The target is a density of 7.241 g/cm³ ± 0.006 g/cm³ for BiSbTe3 (P2_1/m). The required biaxial strain in the (001) plane is found from PBE+D3(BJ) runs in GPAW. The accessible settings are restricted to -1, -0.5, 0, +0.5 and +1 %.

We begin at 0 % and obtain 7.209 g/cm³.

Because stretching a crystal usually lowers its density, a value that is too low points to −0.5 %. It gives 7.240 g/cm³. This is within tolerance of the target, and no further runs are needed.